## Selecting from crystals that contain vanadium a crystal of given net spin moment per atom

To identify, among 8 crystals that contain vanadium, a crystal with a net spin moment per atom of 0.11 μB to within 0.01 μB, LDA calculations in GPAW are carried out for one candidate after another. Structural relaxation had been carried out in advance with r2SCAN+D3(BJ).

The density of states near the Fermi level of every candidate is already known from previous calculations. The values are as follows.

```
candidate          DOS within 0.2 eV of the Fermi level (states/eV per atom)
VClO (Pmmn)                                                             0.98
VP2S6 (R3)                                                              0.59
VPtTe4 (P2/m)                                                           0.67
VSnSe2S2 (P3m1)                                                         0.40
VSe2 (CdI2 type)                                                        0.81
VSnSe4 (P2/m)                                                           0.64
VSnSe2S2 (Pm)                                                           0.50
VPt2Te3Se3 (P3m1)                                                       0.45
```

Earlier results for crystals that contain vanadium show that those with a higher density of states near the Fermi level mostly have a larger net spin moment per atom, and this guides the choice of candidate. First in line is VSnSe4, with a calculated net spin moment per atom of 0.13 μB. Being too high, the result points towards a lower density of states near the Fermi level. The choice falls on VP2S6 (0.59 states/eV per atom), which gives 0.11 μB. This is the crystal that was sought, and the search ends after two runs.